How the pressure must be set to reach the wanted minimum direct gap in SiC (wurtzite)

Which pressure gives SiC (wurtzite) a minimum direct gap of 4.175 eV, within 0.008 eV? Runs with optB88-vdW in VASP settle this. The available settings are 0, 5, 10 and 20 GPa. Runs cannot be performed anywhere else.

At 0 GPa the result is 4.081 eV.

Since the first run was already at an end of the range and came out too low, all remaining settings lie on one side. 5 GPa is next and gives 4.128 eV.

A straight line through the two latest results meets the target near 10.0 GPa, so the next run is at 10 GPa: 4.172 eV.

That lies within the tolerance, and the search is complete after three runs.

Below is a summary of every run, listed in the order in which it was done.

| pressure (GPa) | minimum direct gap (eV) |
|---|---|
| 0 | 4.081 |
| 5 | 4.128 |
| 10 | 4.172 |